Selecting a crystal with a set formation energy from crystals of space group I4/mmm that contain carbon

The search covers 8 crystals of space group I4/mmm that contain carbon and looks for a formation energy of 0.91 eV/atom within 0.09 eV/atom. Each candidate is calculated in turn with PBE in the unnamed plane-wave code. The table lists the mean nearest-neighbour distance for each candidate, taken from earlier calculations.

| candidate | mean nearest-neighbour distance (Å) |
|---|---|
| LaC2 | 1.743 |
| LuNi2B2C | 1.849 |
| HfTa2C3 | 2.243 |
| Ge2BC2 | 1.662 |
| Hf3CN2 | 2.273 |
| Pt2BC2 | 1.730 |
| Hf2TiCN2 | 2.213 |
| Ga2BC2 | 1.700 |

Earlier results for crystals of space group I4/mmm that contain carbon indicate that those with a larger mean nearest-neighbour distance mostly have a lower formation energy, and the search uses this.

1. The first candidate is HfTa2C3, with a formation energy of -0.78 eV/atom.
2. Since the value is too low, the next candidate is LaC2, whose mean nearest-neighbour distance is smaller (1.743 Å). Result: -0.25 eV/atom.
3. This is too low, so the next candidate has a smaller mean nearest-neighbour distance: Ga2BC2, with 1.700 Å. It gives 0.68 eV/atom.
4. A straight line through the last two results puts the target at a mean nearest-neighbour distance of about 1.689 Å. Of the remaining candidates, Ge2BC2 comes nearest (1.662 Å) and gives 0.88 eV/atom.

The search stops here, since this crystal matches 0.91 eV/atom.